The aim is to find the biaxial strain in the (11-20) plane at which the volume per atom of Si3Ge4Sn (P3m1) reaches 24.637 Å³, to within 0.030 Å³. This is determined from calculations with GFN1-xTB in tblite. Runs can be carried out at -1, -0.5, 0, +0.5 and +1 %, and nowhere in between.

The search begins at -1 %, which gives 24.092 Å³. At this stage the result is too low. It is known that stretching a crystal usually gives it more volume, so the search moved to -0.5 %, which gave 24.216 Å³. The last two runs, joined by a straight line, reach the target at approximately +1.20 %. The next run is therefore at +1 %, which gives 24.630 Å³. The target is met at +1 %, where the value is 24.630 Å³. The search took three runs.